Task: find the biaxial strain in the (0001) plane at which the volume per atom of SiO2 (P3_121) reaches 13.2 Å³, within 0.1 Å³. Calculations use BKS in LAMMPS. No settings other than -1, 0, +1 and +2 % can be run.

The first run, at +1 %, gives 12.9 Å³.

Status: the value is too low. It is known that stretching a crystal usually gives it more volume. Setting +2 % lies on the side this indicates, and its result is 13.2 Å³.

That meets the target of 13.2 Å³ within the set tolerance, so no further runs are needed.